Screening crystals that contain hafnium for a target formation energy

We search 10 crystals that contain hafnium for one with a formation energy of -1.704 eV/atom (to within 0.100 eV/atom), calculating candidates one by one with r2SCAN in VASP.

Earlier calculations give the mean nearest-neighbour distance of each candidate, listed below.

| candidate | structure | mean nearest-neighbour distance (Å) |
|---|---|---|
| HfWO4 | P2_1 | 2.06 |
| HfTaSiO6 | Imm2 | 1.99 |
| BaSrZrHfO6 | F-43m | 2.24 |
| HfTi2MoO8 | Imm2 | 1.97 |
| NaHf2FeO6 | Amm2 | 2.01 |
| HfB | rock salt | 2.41 |
| Hf2WMoO10 | Cm | 1.88 |
| SrHf5 | P2/m | 3.06 |
| Hf2CN | C2/m | 2.27 |
| BaSrHf2O6 | Imm2 | 2.19 |

Earlier results for crystals that contain hafnium show that those with a larger mean nearest-neighbour distance mostly have a higher formation energy, which guides our choice among them.

Starting with HfTi2MoO8, we obtain a formation energy of -3.133 eV/atom.

Since the value falls short, we try Hf2CN, whose mean nearest-neighbour distance is larger at 2.27 Å. It gives -1.660 eV/atom.

This crystal is the one we were looking for, and the search ends here after two runs.